## Searching crystals that contain lead for a target mean nearest-neighbour distance

We look for a crystal among 12 crystals that contain lead with a mean nearest-neighbour distance of 2.58 Å. A result within 0.03 Å counts. Each candidate is calculated on its own with rSCAN in VASP. The following table lists the mean atomic mass of the candidates, which is already known.

```
candidate	structure	mean atomic mass (u)
PbSb	I-4m2	164.48
HgPdPb4	I422	189.30
CaPbS2	R-3m	77.85
MnCo2Pb	Heusler	95.00
SiSn2Pb5	P3m1	162.69
HgPtPb4	I422	204.08
MgPbP2	I-42d	73.36
SiPbO4	I-4	49.88
Ge5SnPb4	I-4	131.07
Sn3PbTe4	Pm-3m	134.22
Pb5SeS4	I4/mmm	124.32
ZrHfPb2Se6	Cm	115.79
```

I used a trend from earlier results for crystals that contain lead. In these, a higher mean atomic mass mostly comes with a larger mean nearest-neighbour distance.

We start with SiSn2Pb5. The result is 2.85 Å.

The value is too high, so the next crystal needs a lower mean atomic mass. We try Ge5SnPb4 (131.07 u) and get 2.71 Å.

A straight line through the last two results puts the target at a mean atomic mass of about 101.71 u. Of the crystals left, MnCo2Pb comes closest, at 95.00 u. It gives 2.62 Å.

Fitting a straight line to the last two results, we expect the target at a mean atomic mass of about 78.97 u. The best match left is CaPbS2, with 77.85 u. This gives 2.89 Å.

CaPbS2 did not behave as expected. Its result is further from the target. This shows that mean atomic mass is not the only factor. We keep searching. Since the result is too high, we look for a lower mean atomic mass. SiPbO4 has 49.88 u. Its result is 1.70 Å.

The last two results give a linear estimate of about 70.56 u for the mean atomic mass. Among those left, MgPbP2 is nearest, at 73.36 u. It gives 2.56 Å.

The value is close enough to 2.58 Å. This crystal is the answer.